Dependence of the Fermi velocity of ZrHf (WC type) on the biaxial strain in the (0001) plane

The question here is which biaxial strain in the (0001) plane gives ZrHf (WC type) a Fermi velocity of 3.018 ×10⁵ m/s, within 0.006 ×10⁵ m/s. It is answered by a series of PBEsol calculations in VASP. Calculations are available only at the settings -1, 0, +1 and +2 %.

The search begins at +1 %, where the result is 3.085 ×10⁵ m/s. The first result exceeds the target. To learn which way the value changes, a second run is made at -1 %, and it yields 3.018 ×10⁵ m/s. Since this value is within the tolerance of the target value, no further runs are needed.